**Screening of crystals that contain boron for a specified formation energy**

To find which of 13 crystals that contain boron reaches a formation energy of 0.166 eV/atom to within 0.030 eV/atom, candidates were calculated in turn using PBEsol as implemented in VASP. For all candidates, the mean atomic mass is known beforehand, as shown below.

| candidate | mean atomic mass (u) |
|---|---|
| In2B3Sb3As2 (Cm) | 78 |
| MgSc3B8 (P6/mmm) | 20 |
| GaInBSb3 (P3m1) | 93 |
| MnCrB4 (Pmmm) | 25 |
| B2BiAs (P-4m2) | 76 |
| Ga3BSbP3 (P3m1) | 54 |
| MnB2 (P6/mmm) | 26 |
| GaB2SbN4 (Amm2) | 34 |
| Li3Nb2Ir3B (R3m) | 88 |
| In3BN4 (Pm) | 51 |
| GaInB2N4 (Amm2) | 33 |
| GaB2PN2 (Cm) | 25 |
| PrBC (I4mm) | 55 |

The choice was guided by earlier results for crystals that contain boron, in which a higher mean atomic mass usually accompanied a higher formation energy. For GaInB2N4, the first crystal calculated, the formation energy is -0.349 eV/atom. The value being too low, the search turns to In2B3Sb3As2, which has a higher mean atomic mass (78 u). Its calculated value is 0.221 eV/atom. A straight line through the last two results puts the target at a mean atomic mass of about 74 u. Of the remaining candidates, B2BiAs comes closest with 76 u, and it gives 0.486 eV/atom. Against the general tendency, B2BiAs lies further from the target, indicating that other factors besides the mean atomic mass play a part. As the value is above the target, Ga3BSbP3 is chosen next for its lower mean atomic mass of 54 u, and it gives -0.007 eV/atom. From the last two results, a linear estimate points to a mean atomic mass of about 62 u. Among the crystals not yet calculated, PrBC lies nearest, at 55 u, and gives 0.169 eV/atom. This crystal is therefore the one that was sought, and the search ended there.